Searching films that contain niobium for a wanted surface energy

This search asks which of 16 films that contain niobium reaches a surface energy of 1.13 J/m², within 0.09 J/m². We use PBE in CP2K 2026.2 and calculate one candidate at a time. We begin with what earlier calculations tell us: the mean nearest-neighbour distance of every candidate, shown in the table below.

| candidate | crystal structure | film | mean nearest-neighbour distance (Å) |
|---|---|---|---|
| NbVN2(11-20) | P3m1 | 4.7 Å | 1.9046 |
| NbC(001) | rock salt | 11.1 Å | 2.1831 |
| TaNb2CN2(001) | Immm | 14.0 Å | 2.1536 |
| NbWSi4(010) | P2_1/m | 9.1 Å | 2.5841 |
| NbW2(001) | I4/mmm | 4.8 Å | 2.6746 |
| NbN(10-10) | NiAs type | 7.7 Å | 2.1587 |
| Ti2NbCN2(001) | Immm | 9.1 Å | 2.0994 |
| ZrTiNb2N4(010) | C2/m | 4.7 Å | 2.0612 |
| TaNbC2(11-20) | P-6m2 | 9.1 Å | 2.1597 |
| NbP(110) | I4_1md | 8.2 Å | 2.4878 |
| NbWO4(010) | Cmmm | 3.5 Å | 1.9609 |
| NbCo3(10-10) | P6_3/mmc | 9.0 Å | 2.4417 |
| Nb2O5(010) | Pmmn | 19.3 Å | 1.8657 |
| NbAs(100) | I4_1md | 5.2 Å | 2.5892 |
| NbMo5(010) | Cmmm | 8.9 Å | 2.6936 |
| Ta2NbC3(001) | Immm | 9.5 Å | 2.1660 |

To choose among the candidates, we relied on a trend seen in earlier results for films that contain niobium: a larger mean nearest-neighbour distance mostly goes with a higher surface energy.

1. We start with NbN(10-10). Its surface energy is 2.21 J/m².
2. Since we are above the target, we look for a smaller mean nearest-neighbour distance. For Nb2O5(010) it is 1.8657 Å, and the result is 0.59 J/m².
3. A linear estimate from the last two results points to a mean nearest-neighbour distance of roughly 1.9634 Å. Among the crystals not yet calculated, NbWO4(010) is nearest at 1.9609 Å, and we obtain 1.15 J/m².

With this result the crystal meets the requirement, and the search stops.